**A crystal with the wanted effective electron mass among crystals that contain titanium**

We look for a crystal among 13 crystals that contain titanium with an effective electron mass of 0.53 mₑ, to within 0.09 mₑ. Each run covers one candidate, with r2SCAN+D3(BJ) in the unnamed plane-wave code.

Earlier calculations have already provided the minimum direct gap of every candidate:

| candidate | structure | minimum direct gap (eV) |
|---|---|---|
| TiSiO4 | Cmmm | 1.50 |
| BaSrTi2O6 | P4/mmm | 2.44 |
| ZrHf2TiO8 | R3m | 2.43 |
| TiCd2SiO6 | Fm-3m | 1.31 |
| MgTiO3 | R3c | 4.07 |
| LaTi2AuO6 | P4/mmm | 2.24 |
| TiO2 | P6_222 | 4.03 |
| TiSnSe2S2 | P3m1 | 0.50 |
| TiGeO4 | P6_3mc | 4.88 |
| TiSn3SeS7 | Cm | 0.68 |
| ZrHf2TiO8 | C222 | 3.44 |
| SrTiO3 | P6_3/mmc | 2.25 |
| Ca2TiSiO6 | Fm-3m | 2.91 |

Earlier results for crystals that contain titanium show that those with a larger minimum direct gap mostly have a larger effective electron mass. This guides the choice.

The first calculation, for MgTiO3, gives 1.89 mₑ. Too high. We move to a smaller minimum direct gap and take BaSrTi2O6 (2.44 eV), which gives 0.62 mₑ. This crystal is therefore the one looked for. Search complete after two runs.